**Picking one of the crystals of space group Pmmn by its density**

We search 9 crystals of space group Pmmn for a density of 8.92 g/cm³. The tolerance is 0.20 g/cm³. Candidates are calculated one at a time with PBE in GPAW. Each candidate's mean atomic mass is known in advance, as follows:

| candidate | mean atomic mass (u) |
|---|---|
| Au3Bi | 200 |
| CaMgF4 | 23 |
| NiGe | 66 |
| AlSb | 74 |
| CaCdF4 | 38 |
| Pb2SeS | 131 |
| NaCoO2 | 28 |
| Zr2SiC | 56 |
| MgTi2O5 | 25 |

Earlier results on crystals of space group Pmmn help here. Where the mean atomic mass is higher, the density is mostly higher. The next candidate is chosen on this basis.

We start with CaMgF4. The result is 3.19 g/cm³.

The last result is too low. So the next candidate has a higher mean atomic mass: Pb2SeS, at 131 u. It gives 7.66 g/cm³.

Too low. The next choice is Au3Bi, whose mean atomic mass is higher, at 200 u. Its result is 15.41 g/cm³.

The search ends here without a match. From the results so far and the rule that guided the search, the wanted crystal should have a mean atomic mass between 131 u and 200 u. None of the untried candidates has a mean atomic mass in that range. The closest result was that of Pb2SeS, at 7.66 g/cm³.